### Searching crystals of space group Pm that contain germanium for a target Young's modulus

Which of 13 crystals of space group Pm that contain germanium has a Young's modulus of 189 GPa, within 5 GPa? The Young's modulus is calculated with MACE-MPA-0 in MACE 0.3.16, one candidate at a time.

Before the search, the volume per atom of each candidate is known from previous calculations, as listed below.

\begin{tabular}{lr}
\hline
candidate & volume per atom (Å³) \\
\hline
Pt3IrSi3Ge & 15.4 \\
Ti3PdSi2Ge2 & 16.2 \\
Pd2PtIrSi2Ge2 & 15.6 \\
CdGeH2O4 & 9.4 \\
Ni2Pd4Ge2Sn & 15.1 \\
NiPtRu2Si3Ge & 14.1 \\
TiPt3Si3Ge & 15.6 \\
HfSiGe2O8 & 9.9 \\
Pd2PtRuGe4 & 16.2 \\
NiPdIr2SiGe3 & 15.1 \\
Hf2GeN4 & 15.0 \\
BaZrAl4Si3Ge & 21.2 \\
SiGePb2O8 & 11.7 \\
\hline
\end{tabular}

For crystals of space group Pm that contain germanium, earlier results link volume per atom and Young's modulus: where the volume per atom is larger, the Young's modulus is mostly lower. This trend guides the choice.

The calculation for Pd2PtRuGe4, the first candidate, gives 127 GPa.

Too low, so we move to a smaller volume per atom. For SiGePb2O8, with 11.7 Å³, the result is 193 GPa.

This crystal is the one sought, and the search ends.